This section searches 10 crystals of space group I-4m2 that contain arsenic for a crystal with a formation energy of -0.270 eV/atom, to within 0.010 eV/atom. Each candidate in turn is calculated in SevenNet 0.13.0 with SevenNet-l3i5. Values of the volume per atom, known from earlier calculations, are available for all candidates and are gathered below.

```json
[
  {"candidate": "Al2GaSbAs2", "volume per atom (Å³)": 26.1},
  {"candidate": "BaCoNiAs2", "volume per atom (Å³)": 20.3},
  {"candidate": "BaCuRuAs2", "volume per atom (Å³)": 21.1},
  {"candidate": "In3SbAs2", "volume per atom (Å³)": 31.9},
  {"candidate": "AlGa4As4P", "volume per atom (Å³)": 23.1},
  {"candidate": "In3As2P", "volume per atom (Å³)": 28.6},
  {"candidate": "Al3In2As5", "volume per atom (Å³)": 26.0},
  {"candidate": "BaNiCuAs2", "volume per atom (Å³)": 20.6},
  {"candidate": "ZrAsN2Cl", "volume per atom (Å³)": 16.7},
  {"candidate": "AlGa2SbAs2", "volume per atom (Å³)": 25.6}
]
```

In the search that follows, one guide is the trend seen earlier for crystals of space group I-4m2 that contain arsenic: where the volume per atom is larger, the formation energy is mostly higher as well.

Calculated first, BaCoNiAs2 has a formation energy of -0.646 eV/atom. The result lies below the target. The next candidate therefore has a larger volume per atom, namely In3SbAs2 at 31.9 Å³, and gives -0.186 eV/atom. Fitting a straight line to the last two results gives about 29.8 Å³ as the volume per atom for the target. With 28.6 Å³, In3As2P is the nearest candidate left, and it comes out at -0.233 eV/atom. A straight line through the last two results puts the target at a volume per atom of about 26.0 Å³. Of the crystals left, Al3In2As5 comes nearest, at 26.0 Å³, and gives -0.382 eV/atom. Since the value falls short of the target, the search moves to Al2GaSbAs2, whose volume per atom of 26.1 Å³ is larger. Its result is -0.319 eV/atom. No further candidate remains whose volume per atom lies between 26.1 Å³ and 28.6 Å³, the range in which the results so far and the rule of the search locate a crystal with -0.270 eV/atom. The best approach to it was made by In3As2P, at -0.233 eV/atom, and the search is concluded.